The task is to pick out, from 10 crystals that contain tin, a crystal whose refractive index is 1.46 within 0.02. Candidates are run one after another with PBEsol in Quantum ESPRESSO. Previously calculated minimum direct gap per candidate:

\begin{tabular}{lr}
\hline
candidate & minimum direct gap (eV) \\
\hline
Ge3SnO8 (P2) & 1.6 \\
HfSnO4 (P2\_1/c) & 2.6 \\
Li2SnN2 (P-3m1) & 2.3 \\
Mg2SiSnN4 (I-4) & 2.4 \\
Cs2SnF6 (Fm-3m) & 5.7 \\
Cs2SnCl6 (Fm-3m) & 2.6 \\
SnF2 (fluorite) & 3.3 \\
Si3Ge2SnN8 (C2) & 2.5 \\
GeSnO4 (I-4m2) & 1.9 \\
SnO2 (P3\_221) & 1.8 \\
\hline
\end{tabular}

Past results for crystals that contain tin: where the minimum direct gap is larger, the refractive index is mostly lower. Choosing candidates on that basis.

1. The first crystal calculated is GeSnO4, giving 2.05.
2. Too high, so next a crystal with a larger minimum direct gap: SnF2 (minimum direct gap 3.3 eV), which gives 1.96.
3. Result above target. Next candidate Cs2SnF6, whose minimum direct gap of 5.7 eV is larger. It gives 1.46.

Match found: this is the crystal that was looked for. Search closed.